Identifying, among crystals that contain tellurium, a crystal with a given band gap

Which of 14 crystals that contain tellurium comes to a band gap of 2.9 eV, within 0.1 eV, was determined through successive HSE06+D3(BJ) calculations in VASP 6.6.1, one candidate per run. The atomic positions and cell shapes had been optimized beforehand with PBEsol.

The candidates are listed below together with their known mean atomic masses.

```
candidate   structure  mean atomic mass (u)
Mg4TeSe3           Cm                  57.7
Zn3CdHgTe5         Cm                 114.7
ZnTe         wurtzite                  96.5
MgCd2HgTe4         Cm                 120.0
AlGaHgTe4         I-4                 115.4
BeTe        NiAs type                  68.3
BeTe         wurtzite                  68.3
HgCdTe2          P3m1                 142.1
MgTe         wurtzite                  76.0
BiSbTe2S           Cm                 123.6
Zn3CdHgTe5         Cc                 114.7
CdHg2Te3         Imm2                 149.4
La2TeSO         I-4m2                  90.7
Ag2Te          P2_1/c                 114.4
```

The choice was guided by earlier results for crystals that contain tellurium, in which a higher mean atomic mass usually accompanied a smaller band gap.

The search begins with BiSbTe2S, which gives 0.5 eV.

As the value is below the target, BeTe (NiAs type) is chosen next for its lower mean atomic mass of 68.3 u, and it gives 0.0 eV.

For BeTe (NiAs type), the value went in the opposite direction to that expected, so the mean atomic mass alone does not determine the outcome. Since the value falls short of the target, the next candidate is Mg4TeSe3, whose mean atomic mass is lower at 57.7 u. Its result is 2.9 eV.

Its result meets the target of 2.9 eV within the tolerance, which identifies it as the crystal sought.